# Adjustment of biaxial strain in the (0001) plane toward a set band gap for Si3Ge3N8 (P-6)

This search sought the biaxial strain in the (0001) plane giving Si3Ge3N8 (P-6) a band gap of 3.152 eV, within 0.030 eV. All runs used PBEsol with GPAW 26.7.0. Runs were possible only at -2.25, -1.5, -0.75 and 0 %.

At -2.25 %, the first run gave 3.260 eV.

The search opened at an extreme setting. The value there exceeded the target, so the next run moved inward to -0.75 %, which yielded 3.206 eV.

The last step went the right way but not far enough, so the next run was at 0 %. It gave 3.078 eV.

No setting met the tolerance. The target of 3.152 eV lay between the results for -0.75 % and 0 %, two neighbouring settings, but neither result came within the tolerance. The closest was -0.75 %, at 3.206 eV. A linear interpolation between the two results reached the target at about -0.43 %.